The aim is to find the pressure at which the density of KScRu2O6 (P4/mmm) equals 5.909 g/cm³ to within 0.020 g/cm³. Calculations were performed with AM05 in VASP. Within this data set, the setting takes the values 0, 3, 6 and 12 GPa only.

The first run, at 6 GPa, gives 5.760 g/cm³.

The value obtained so far is too low, and pressure raises the density. The search therefore moved to 12 GPa, where the result is 5.908 g/cm³.

The deviation from the target of 5.909 g/cm³ is within the tolerance, and the search ends after two runs.